Selection by work function among films that contain carbon

Among 11 films that contain carbon, one with a work function of 3.588 eV, within 0.080 eV, is sought. Candidates are calculated one at a time with PBEsol in CP2K 2026.2.

For each candidate, the mean nearest-neighbour distance from earlier calculations is as follows.

<table>
<tr><th>candidate</th><th>crystal structure</th><th>film</th><th>mean nearest-neighbour distance (Å)</th></tr>
<tr><td>Ti2CN(110)</td><td>P4/mmm</td><td>6.4 Å</td><td>2.077</td></tr>
<tr><td>MoC(110)</td><td>zinc blende</td><td>8.2 Å</td><td>1.969</td></tr>
<tr><td>Nb2CN(10-10)</td><td>P-3m1</td><td>10.4 Å</td><td>2.167</td></tr>
<tr><td>SiC3N4(010)</td><td>–</td><td>11 Å, Si at the surface</td><td>1.459</td></tr>
<tr><td>GeC3N4(010)</td><td>–</td><td>11 Å, Ge at the surface</td><td>1.500</td></tr>
<tr><td>NbVCO(11-20)</td><td>R3m</td><td>9.1 Å</td><td>2.010</td></tr>
<tr><td>HfTi2CN2(010)</td><td>Immm</td><td>8.8 Å</td><td>2.102</td></tr>
<tr><td>LaYC(11-20)</td><td>–</td><td>7 Å, La at the surface</td><td>2.352</td></tr>
<tr><td>LaNiC2(010)</td><td>–</td><td>9 Å, C at the surface</td><td>1.829</td></tr>
<tr><td>Ta2NbC3(001)</td><td>Immm</td><td>4.8 Å</td><td>2.167</td></tr>
<tr><td>Si2GeC(11-20)</td><td>R3m</td><td>5.1 Å</td><td>2.006</td></tr>
</table>

The choice is guided by earlier results for films that contain carbon: where the mean nearest-neighbour distance is larger, the work function is mostly smaller. HfTi2CN2(010) comes first and gives 3.137 eV. This is too low, so a crystal with a smaller mean nearest-neighbour distance comes next: MoC(110), with 1.969 Å. It gives 5.038 eV. The last two results, joined by a straight line, reach the target at a mean nearest-neighbour distance of about 2.070 Å. Of the remaining crystals, Ti2CN(110) with 2.077 Å is closest. It gives 3.610 eV. The result is within the tolerance, and this crystal is the one sought.